At which pressure does the maximum zone-centre phonon frequency without LO shift of KZnF3 (cubic perovskite) come to 553.5 cm⁻¹, within 7.0 cm⁻¹? Calculations with PBEsol, carried out in VASP, are used to answer this. Calculations can be carried out only at the following settings: 0, 3, 6 and 12 GPa.

A first run is made at 0 GPa. It gives 422.1 cm⁻¹. The first run, at the extreme setting, gave a value that was too low, which leaves only one direction open. The run at 6 GPa comes next and yields 494.0 cm⁻¹. A linear estimate from the last two results places the target at about 11.0 GPa. The closest setting available, 12 GPa, gives 552.4 cm⁻¹. This is within the tolerance, and the search ends here.